On the share of Al replaced by Ga required for a prescribed volume per atom of LiAlS2 (P-4m2)

For LiAlS2 (P-4m2), the share of Al replaced by Ga is sought at which the volume per atom comes to 18.68 Å³, with a tolerance of 0.01 Å³. The runs are PBE+D3(BJ) calculations performed in the unnamed code. Runs can be performed at 0, 33.3, 66.7 and 100 % and at no other settings.

A first calculation at 66.7 % gives 18.60 Å³. The first result lies below the target, but the direction in which to proceed cannot be inferred from one run. At 0 %, the value is 18.39 Å³. From a linear estimate based on the last two runs, the target lies at about 92 %. The next run is therefore made at 100 %, the nearest available setting, and gives 18.68 Å³. The target, 18.68 Å³, is thus reached within the tolerance after three runs.